## Searching among single layers for a wanted electron affinity

Using WC in Quantum ESPRESSO, we calculate the electron affinity of 10 single layers one by one until a value of 3.456 eV, within 0.100 eV, turns up. We start from the band gap of each candidate, known from earlier calculations:

```
candidate  band gap (eV)
Bi2Te3              0.95
ZnCl2               4.60
Bi2S3               1.00
Bi2Se3              0.84
AlN                 2.97
GeS                 1.28
SnO                 2.99
InBr3               2.99
Mo3Te4Se2           1.27
GaSe                2.07
```

For single layers, earlier results show that the electron affinity is mostly smaller where the band gap is larger. We let this guide the search.

For AlN, the first crystal calculated, the electron affinity is 2.428 eV. Because the result is too low, GeS is calculated next. Its band gap of 1.28 eV is smaller, and it yields 3.316 eV. The linear estimate from the last two results points to a band gap near 1.01 eV. The nearest remaining crystal is Bi2S3 (1.00 eV), which gives 5.387 eV. A linear estimate based on the last two results gives a band gap of about 1.26 eV. The closest remaining candidate, Mo3Te4Se2 with 1.27 eV, gives 3.743 eV. The search comes up empty this time. Every result so far, together with the rule we followed, points to a band gap between 1.27 eV and 1.28 eV for the wanted crystal. Yet no untried candidate has a value in that window. GeS came closest, with 3.316 eV.